The question is at which thickness of a film with (11-20) faces the mean nearest-neighbour distance of WSiC2 (P3m1) reaches 1.8939 Å, within 0.0010 Å. Calculations with PBEsol in Quantum ESPRESSO 7.5 answer it. Only the settings 4.6, 6.2, 7.7 and 9.3 Å are available for runs.

The first run, at 4.6 Å, gives 1.8642 Å.

The first setting tried was the outermost one available. The value it produced was too low. Only one direction is left open. The next run uses 6.2 Å and returns 1.8802 Å.

The direction was right, the step too short. A run at 9.3 Å goes further. The result is 1.8941 Å.

This value counts as a match for the target of 1.8939 Å. The search ends here.

The runs are summarized below. The rows follow the sequence of calculations.

```
thickness (Å)	mean nearest-neighbour distance (Å)
4.6	1.8642
6.2	1.8802
9.3	1.8941
```